# Search among tin-doped crystals for a target substitution energy

Which of 12 tin-doped crystals has a substitution energy of 5.25 eV, within 0.20 eV? To answer this, PBEsol calculations in the unnamed code were run for one candidate at a time. Each candidate's change in volume per atom, as obtained in earlier calculations, is given in the following table.

```
candidate,crystal structure,defect,change in volume (%)
VO2,P4_2/mnm,"Sn-doped, cell of 24 atoms",3.4
AlAgTe2,I-42d,"Sn-doped, cell of 32 atoms",-0.9
AlIn5Sb2P4,P3m1,"Sn-doped, cell of 36 atoms",-0.3
Al3CoNi2,P-3m1,"Sn-doped, cell of 36 atoms",1.8
ThSb2,Cmme,"Sn-doped, +1.5% biaxial strain in the (110) plane, cell of 24 atoms",0.1
Sr2InPd2,C2/c,"Sn-doped, cell of 30 atoms",-0.1
LiAlO2,P4_12_12,"Sn-doped, cell of 32 atoms",4.3
Al2Ga4Sb5As,P3m1,"Sn-doped, cell of 48 atoms",0.0
CdSe,wurtzite,"Sn-doped, cell of 36 atoms",1.6
LaAlNi4,P-6m2,"Sn-doped, cell of 36 atoms",1.6
In2AsN,R3m,"Sn-doped, cell of 28 atoms",0.7
BaMg2Ge2,I4/mmm,"Sn-doped, cell of 25 atoms",0.8
```

The choice of candidates followed a trend seen in earlier results for tin-doped crystals: where the change in volume per atom was larger, the substitution energy was mostly higher as well.

1. First, Sn-doped In2AsN was calculated. Its substitution energy came out as 0.49 eV.
2. Too low. A larger change in volume per atom was sought, and Sn-doped VO2, at 3.4 %, gave 2.71 eV.
3. Below target, so the search moved to a larger change in volume per atom: Sn-doped LiAlO2 (4.3 %) gave 5.83 eV.

Across three runs, the closest result was 5.83 eV, obtained for Sn-doped LiAlO2. The search rule and these results indicated that the wanted crystal should have a change in volume per atom between 3.4 % and 4.3 %. None of the untried candidates fell between these values, so the search ended without a match.